A crystal with the wanted work function, picked from films with (110) faces

We want a crystal with a work function of 4.116 eV, within 0.040 eV, from a list of 9 films with (110) faces. Method: vdW-DF-cx, program: SIESTA 5.4.2, one candidate per run.

The table below gives the mean nearest-neighbour distance of each candidate, taken from earlier calculations.

```
candidate     crystal structure                    film  mean nearest-neighbour distance (Å)
FePt(110)                     –  8 Å, Fe at the surface                               2.6277
PtRu(110)                P4/mmm                   5.7 Å                               2.6601
GaBi(110)           zinc blende                   6.7 Å                               2.7792
Co3Ni(110)               P4/mmm                   3.4 Å                               2.3466
Si2Sn(110)               I4/mmm                   7.1 Å                               2.6515
MnFePt2(110)                  –  8 Å, Mn at the surface                               2.6497
HfRu(110)             CsCl type                   9.1 Å                               2.7158
V2MnCo(110)              P4/mmm                   4.0 Å                               2.3077
YBi(110)              rock salt                  13.2 Å                               3.0870
```

In earlier results for films with (110) faces, those with a larger mean nearest-neighbour distance mostly showed a smaller work function. So we lean on the mean nearest-neighbour distance when choosing.

We started with Co3Ni(110). Its work function comes out at 4.381 eV. Too high, so we chose FePt(110), with a larger mean nearest-neighbour distance of 2.6277 Å. It gives 4.892 eV. The result for FePt(110) goes against the guide, so there is more at play than mean nearest-neighbour distance. We keep going. Since the value exceeds the target, the next candidate is YBi(110), whose mean nearest-neighbour distance is larger at 3.0870 Å. Its result is 3.617 eV. That falls short. Trying a smaller mean nearest-neighbour distance with HfRu(110) (2.7158 Å) gives 4.128 eV. This is the crystal we were looking for, found after four runs.